Which of 9 crystals of space group I4/mmm that contain nitrogen has a minimum direct gap of 2.75 eV, within 0.05 eV? We calculate the minimum direct gap with HSE06 in VASP 6.6.1, one candidate at a time. The crystal structures come from an earlier relaxation with PBEsol.

The following list shows the mean atomic mass, known for all candidates.

| candidate | mean atomic mass (u) |
|---|---|
| YSc2InN4 | 44 |
| Sr2ZnN2 | 54 |
| Sc2GaN3 | 34 |
| Sc2AlN3 | 26 |
| Ba2ZnN2 | 74 |
| Ca2ZnN2 | 35 |
| Sc2InN3 | 41 |
| Li2CN2 | 11 |
| Li2SiN2 | 14 |

Earlier results on crystals of space group I4/mmm that contain nitrogen guide the selection. Where the mean atomic mass is higher, the minimum direct gap is mostly smaller. The search begins with Sc2AlN3, whose minimum direct gap is 1.42 eV. Since the value is too low, we choose Li2CN2, whose mean atomic mass is lower at 11 u. Its result is 4.93 eV. From a straight line through the last two points, the target falls at a mean atomic mass of about 20 u. We take Li2SiN2 (14 u), the nearest one left, and get 2.78 eV. This is the crystal sought. The search takes three runs in all.